We calculate the band gap of 15 crystals of space group R-3 that contain oxygen one by one with LDA in VASP until one reaches 1.6 eV within 0.2 eV.

Previous calculations already determine the formation energy for every candidate, which the table summarises.

| candidate | formation energy (eV/atom) |
|---|---|
| MgSiO3 | −3.1854 |
| ZnSnO3 | −1.8736 |
| AlAuC2O6 | −1.7190 |
| La2LuAlO6 | −3.7742 |
| TaPb2BiO6 | −2.0955 |
| TaNbH2O6 | −2.3759 |
| FeCoC2O6 | −1.3915 |
| Li2MoSnO6 | −2.2804 |
| YAlO3 | −3.6162 |
| La2AlGaO6 | −3.4450 |
| Lu3AlO6 | −3.8216 |
| CoNiC2O6 | −1.3583 |
| Ba6Na2TaBiO12 | −2.7372 |
| Lu6AlGaO12 | −3.6725 |
| La2GaInO6 | −2.9687 |

Earlier results establish a rule that holds for crystals of space group R-3 that contain oxygen: as the formation energy rises, the band gap mostly falls. This rule steers the search.

1. The search starts at FeCoC2O6, whose band gap is 0.0 eV.
2. To bring the result up, we take a crystal with a lower formation energy, namely TaPb2BiO6 at −2.0955 eV/atom. Its result is 1.9 eV.
3. From a linear estimate through the last two results, the target lies at a formation energy of about −1.9843 eV/atom. The closest remaining crystal, ZnSnO3 (−1.8736 eV/atom), gives 1.6 eV.

With this value within the tolerance, the search has found its crystal after three runs.